The task is to find which of 10 films with (11-20) faces has a surface energy of 1.915 J/m², within 0.090 J/m². We shall calculate the surface energy with PBE in VASP 6.6.1, taking one candidate after another. Here is the mean nearest-neighbour distance of each candidate, as found in earlier calculations.

```
candidate          crystal structure    film  mean nearest-neighbour distance (Å)
GaAl3N4(11-20)                  R-3m   5.8 Å                               1.9189
VB2(11-20)                    P6/mmm   6.0 Å                               1.8950
Ga2In2AsP3(11-20)                R3m   8.2 Å                               2.4359
ZnCdTe2(11-20)                   R3m   9.0 Å                               2.6875
MgO(11-20)                  P6_3/mmc   8.8 Å                               2.0020
CoCu(11-20)                  WC type   5.0 Å                               2.3835
HgZnTe2(11-20)                   R3m  11.3 Å                               2.6999
CaClF(11-20)                P6_3/mmc   3.9 Å                               2.3922
GaIr2Pb(11-20)                 P-6m2   7.9 Å                               2.5539
ScNb(11-20)                  WC type   6.1 Å                               2.7972
```

For films with (11-20) faces, earlier results suggest that the surface energy is mostly lower where the mean nearest-neighbour distance is larger. This is our guide in choosing the next candidate.

First, CaClF(11-20): the calculation gives 0.287 J/m². The result is below the target, so the next candidate should have a smaller mean nearest-neighbour distance. We choose VB2(11-20), with 1.8950 Å, and get 3.173 J/m². That is too high, so we pick a crystal with a larger mean nearest-neighbour distance: CoCu(11-20), whose mean nearest-neighbour distance is 2.3835 Å. It gives 1.902 J/m². The result is near enough to 1.915 J/m², and this crystal is the one we wanted.